### Pressure and the density of Al4CuRh (Cmmm): locating a target value

The task is to find the pressure at which Al4CuRh (Cmmm) has a density of 4.914 g/cm³. A deviation of 0.030 g/cm³ is allowed. Each run is a calculation with PBE, done in VASP 6.6.1. Only the following settings can be computed: 0, 5, 10 and 15 GPa.

Start with 0 GPa. The calculation returns 4.533 g/cm³. The value so far is too low. We know that pressure raises the density. So the next setting is 5 GPa, on the side this points to. It gives 4.729 g/cm³. The last two runs define a straight line. On it, the target lies at roughly 9.7 GPa. The closest setting we can use is 10 GPa, which gives 4.902 g/cm³. This meets the target of 4.914 g/cm³ within the tolerance. The search took three runs.

Here are the runs from this exercise, listed in the order they were made.

| pressure (GPa) | density (g/cm³) |
|---|---|
| 0 | 4.533 |
| 5 | 4.729 |
| 10 | 4.902 |